Finding the share of Zn replaced by Be that gives ZnS (zinc blende) a chosen Poisson's ratio

At which share of Zn replaced by Be does the Poisson's ratio of ZnS (zinc blende) come to 0.31? The tolerance is 0.01. To answer this, I ran PBEsol calculations in VASP. Runs are possible only at the following settings: 0, 25, 50, 75 and 100 %.

The search begins at 25 %. Here the result is 0.29. The result is below the target. With only one run, the direction is not yet known. A second run at 0 % gives 0.31. This value is close enough to 0.31. No further runs are needed.